The candidates are 12 crystals with the zinc-blende structure. The goal is a band gap of 2.68 eV, within 0.20 eV. Each candidate is calculated separately with HSE06 in VASP. Structure relaxation was done in a separate step with r2SCAN. The following table lists the mean atomic mass of the candidates, which is already known.

\begin{tabular}{lr}
\hline
candidate & mean atomic mass (u) \\
\hline
HgSe & 139.8 \\
GeSn & 95.7 \\
YSb & 105.3 \\
InBi & 161.9 \\
BeS & 20.5 \\
BN & 12.4 \\
SiC & 20.0 \\
CuI & 95.2 \\
HgTe & 164.1 \\
GaBi & 139.4 \\
AlN & 20.5 \\
CdSe & 95.7 \\
\hline
\end{tabular}

Among crystals with the zinc-blende structure, a higher mean atomic mass mostly goes with a smaller band gap. The search uses this to choose the next candidate.

The first candidate is BN. Its band gap comes out as 5.80 eV. The value is too high. GeSn is calculated next, because its mean atomic mass of 95.7 u is higher. The result is 0.00 eV. The value falls short of the target. A crystal with a lower mean atomic mass is chosen next: BeS, at 20.5 u. It gives 4.09 eV. This result is too high. The next candidate therefore has a higher mean atomic mass. It is CuI, with a mean atomic mass of 95.2 u. Its result is 2.64 eV. The sought crystal has been found. No further candidates are checked.